The band gap of ZrHf2O6 (P-3m1) is to be brought to 4.153 eV, within 0.006 eV, by a suitable choice of pressure. The calculations use r2SCAN in VASP. The calculations start from structures that had been relaxed beforehand with PBEsol. Only the settings 0, 2.5, 5 and 10 GPa are available for runs.

A first run is made at 5 GPa. It gives 4.169 eV. This lies above the target. To see which way the value moves, a second run is made at 2.5 GPa, which gives 4.141 eV. Since the results for 2.5 GPa and 5 GPa bracket 4.153 eV but neither is within the tolerance, no available setting meets the target. The closest result, 4.141 eV, comes from 2.5 GPa. A linear estimate between the two puts the target at approximately 3.6 GPa.